Search among crystals that contain calcium for a given Young's modulus

Aim: find which of 14 crystals that contain calcium has a Young's modulus of 67.30 GPa, within 5.00 GPa. The Young's modulus is calculated with SevenNet-0 in SevenNet, one candidate at a time. Earlier calculations give the formation energy of each candidate. The table lists them.

```json
[
  {"candidate": "CaNi4Si2Pb (P-6m2)", "formation energy (eV/atom)": -0.374},
  {"candidate": "Ca6SnO8 (Fm-3m)", "formation energy (eV/atom)": -2.765},
  {"candidate": "Ca6TiO8 (Fm-3m)", "formation energy (eV/atom)": -3.039},
  {"candidate": "Ca2TiNbO6 (P4/mmm)", "formation energy (eV/atom)": -2.894},
  {"candidate": "Ca2ClF3 (R3m)", "formation energy (eV/atom)": -3.521},
  {"candidate": "RbCaCO3F (P-6m2)", "formation energy (eV/atom)": -2.454},
  {"candidate": "Ca3GeP (Pm-3m)", "formation energy (eV/atom)": -0.665},
  {"candidate": "Ca3Ag3As2P (P-62m)", "formation energy (eV/atom)": -0.765},
  {"candidate": "Ca2SbF (P4/mmm)", "formation energy (eV/atom)": -2.051},
  {"candidate": "CaLuAl4Ge4 (P2/m)", "formation energy (eV/atom)": -0.392},
  {"candidate": "SrCaCdPt2 (Imm2)", "formation energy (eV/atom)": -0.782},
  {"candidate": "CaPbS2 (R-3m)", "formation energy (eV/atom)": -1.326},
  {"candidate": "Ba3CaTi4O12 (Im-3m)", "formation energy (eV/atom)": -3.117},
  {"candidate": "Ca2SO (P4/mmm)", "formation energy (eV/atom)": -2.316}
]
```

Earlier data on crystals that contain calcium: formation energy and Young's modulus mostly move in opposite directions. So a higher formation energy points to a lower Young's modulus. This guides the selection.

1. Ca6TiO8 is calculated first. The Young's modulus is 153.73 GPa.
2. The result is too high. Next is a crystal with a higher formation energy: CaPbS2, with -1.326 eV/atom. It gives 70.54 GPa.

It matches 67.30 GPa within the tolerance. The search ends with this crystal.